At which pressure does AlInCdO4 (R3m) have a change in volume per atom of -1.927 %, to within 0.100 %? We address this with PBE calculations in SIESTA. Runs were possible only at the settings 1.5, 3, 4.5 and 6 GPa.

The first run, at 6 GPa, gives -3.757 %. Since the first setting lies at one end of the range, a result that is too low leaves only one side open. The search moves to 4.5 GPa. This run gives -2.869 %. By a linear estimate, the target lies at roughly 2.9 GPa. The run is made at 3 GPa, the nearest available setting. It returns -1.940 %. The result is within the tolerance. No further runs are needed.